Using AM05 in SIESTA 5.4.2, I search for the biaxial strain in the (100) plane that gives Mn2P2O7 (C2/m) a volume per atom of 11.300 Å³, with a tolerance of 0.010 Å³. Runs are possible at -1, -0.5, 0, +0.5 and +1 %, and at no settings outside this list.

My first run is at +0.5 % and gives 11.440 Å³. The value so far is too high. Since stretching a crystal usually gives it more volume, I moved to -0.5 %, which gave 11.303 Å³. That is within the tolerance, so the search stops here.